The task is to find the biaxial strain in the (010) plane at which the in-plane stress of HfGe2SnO8 (Cmm2) reaches −14.22 GPa, within 1.00 GPa. This is answered by calculations with SevenNet-l3i5 in SevenNet 0.13.0. Runs are possible at -2.4, -1.2, +1.2 and +2.4 %, and at no intermediate or other setting.

The first run, at +1.2 %, gives 5.99 GPa. The result so far is too high, and since more stretching needs more tensile stress, the setting −2.4 % is the appropriate next step. It gives −14.57 GPa. This result is acceptable within the tolerance, which ends the search. If interpolated between the runs, the setting for exactly −14.22 GPa is about −2.34 %.